Comparing crystals of space group P-6m2 that contain nitrogen against a target maximum zone-centre phonon frequency without LO shift

The question is which of 9 crystals of space group P-6m2 that contain nitrogen has a maximum zone-centre phonon frequency without LO shift of 1118 cm⁻¹, within 20 cm⁻¹. To answer it, the maximum zone-centre phonon frequency without LO shift is calculated with rVV10 in the unnamed code, one candidate after the other. For each candidate, the volume per atom is already available from earlier calculations.

| candidate | volume per atom (Å³) |
|---|---|
| Al2B2PN3 | 15.7 |
| GaN | 14.3 |
| AlN | 12.9 |
| YPbI2N | 30.0 |
| Al2B2AsN3 | 16.4 |
| RuBN2 | 12.2 |
| FeBN2 | 11.2 |
| Al2B2SbN3 | 14.6 |
| CrBN2 | 13.2 |

Within crystals of space group P-6m2 that contain nitrogen, those with a larger volume per atom have mostly shown a lower maximum zone-centre phonon frequency without LO shift in earlier results, and this guides the search. Calculating Al2B2SbN3 first gives a maximum zone-centre phonon frequency without LO shift of 663 cm⁻¹. The result lies below the target. The next candidate therefore has a smaller volume per atom: FeBN2, at 11.2 Å³, which gives 1123 cm⁻¹. This crystal is the one that was looked for, and the search ends here.